### Searching among crystals of space group P6_3/mmc for a target maximum atomic spin moment

The search covers 12 crystals of space group P6_3/mmc, of which one with a maximum atomic spin moment of 6.585 μB, to within 0.200 μB, is required. Each candidate is calculated individually with PBEsol in VASP 6.6.1.

Earlier calculations provide the volume per atom for every candidate, as given in the following table.

```
candidate   volume per atom (Å³)
Ba2Mn2As2O                  23.4
Mn3Ga                       11.4
EuAgAs                      22.3
GdAs                        30.3
Mn3Ge                       11.5
SmCrGe3                     17.8
CrCoSi                      11.1
InFeO3                      11.2
RbVBr3                      29.5
FeMoSn                      15.3
GdZnTl                      22.6
Zr2CrN                      15.1
```

Among crystals of space group P6_3/mmc, a larger volume per atom has in earlier results mostly gone together with a larger maximum atomic spin moment. The search draws on this tendency. For GdZnTl, the first candidate, the calculation yields 6.885 μB. The result lies above the target. A candidate with a smaller volume per atom is therefore selected, namely EuAgAs, at 22.3 Å³, and its calculation yields 6.582 μB. With this value, the crystal meets the target of 6.585 μB and the search is complete after two runs.